Shear strain between [001] and [100] as a means of setting the mean nearest-neighbour distance of LaYAl2O6 (Imm2)

We determine the shear strain between [001] and [100] at which the mean nearest-neighbour distance of LaYAl2O6 (Imm2) reaches 1.974 Å to within 0.001 Å, using PBEsol calculations in GPAW. The settings considered here are limited to 0, +1.8, +3.6 and +5.4 %.

A first run is performed at +3.6 % and gives 1.977 Å.

With the result too high and only one point available, the trend cannot be inferred, so we also calculate at +1.8 %, obtaining 1.981 Å.

A straight line through the last two runs reaches the target at approximately +5.0 %. The nearest available setting, +5.4 %, gives 1.974 Å.

This value meets the target within the tolerance, and no further calculations are required.